**On the dependence of the density of Si4GeSnO12 (C2) on pressure**

This section determines the pressure at which Si4GeSnO12 (C2) attains a density of 3.48 g/cm³, within 0.04 g/cm³, using rigid-ion Morse calculations carried out in LAMMPS 22 Jul 2025. Calculations are available at 0, 2, 4 and 8 GPa and at no other settings.

The search opens with a run at 0 GPa, which gives 3.23 g/cm³.
The value so far is too low. Since pressure raises the density, the next setting is 2 GPa, which gives 3.45 g/cm³.
Here the result agrees with the target of 3.48 g/cm³ to within the tolerance, and the search closes after two runs.